The question now is which of 8 crystals that contain zirconium has a volume per atom of 14.64 Å³, to within 0.40 Å³. I calculate the volume per atom with PBEsol in VASP, one candidate at a time. The following table gives the mean atomic mass of the candidates, which is known beforehand.

\begin{tabular}{lrr}
\hline
candidate & structure & mean atomic mass (u) \\
\hline
ZrTiSe4 & P2/m & 76 \\
ZrNbB4 & P6/mmm & 38 \\
Zr2P3S & P4mm & 51 \\
Ba4ZrHf3O12 & C2/c & 68 \\
ZrIrSi & Pnma & 104 \\
ZrH & P4\_2/mmc & 46 \\
ZrB & rock salt & 51 \\
ZrAg2 & fluorite & 102 \\
\hline
\end{tabular}

Within crystals that contain zirconium, earlier results point to a trend: the mean atomic mass and the volume per atom mostly increase together. I choose the next candidate with this in mind.

Starting with ZrAg2, I get 22.18 Å³. Too high, then. I move to Ba4ZrHf3O12, whose mean atomic mass is lower at 68 u, and get 14.42 Å³. That is within the tolerance, so this is the crystal I was looking for.